The aim was a density of 7.714 g/cm³ for NbW2MoSi8 (P2/m), within 0.010 g/cm³, by adjusting the biaxial strain in the (010) plane. All runs were PET-MAD-S 1.6 calculations in UPET. The calculations can only be run at 0, +0.75, +1.5 and +2.25 %.

A first calculation at 0 % came out at 7.959 g/cm³.

Because stretching a crystal usually lowers its density, a value that is too high tells you which side of the range to search. I therefore went to +0.75 % and got 7.876 g/cm³.

Drawing a straight line through the last two results gives about +2.21 % for the target. The closest setting I could use was +2.25 %, and there the result was 7.708 g/cm³.

That falls within the tolerance, so no further runs were needed.

For reference, here are all the runs described above, in the order I did them.

```
strain (%)  density (g/cm³)
0                     7.959
0.75                  7.876
2.25                  7.708
```